The share of Pb replaced by Ba at which Zr2TiPb3O9 (P3m1) reaches a set lattice parameter a

This section looks for the share of Pb replaced by Ba that gives Zr2TiPb3O9 (P3m1) a lattice parameter a of 5.8213 Å, within 0.0030 Å. All runs use PBE in GPAW 26.7.0. Calculations are available only at 0, 33.3, 66.7 and 100 %.

Run 1 is at 33.3 % and gives 5.8372 Å. This is above the target. A second point is needed to see the trend. At 66.7 % the value is 5.8527 Å.

This step went in the wrong direction. A run on the other side, at 0 %, gives 5.8199 Å. The tolerance is met. The search took three runs in total.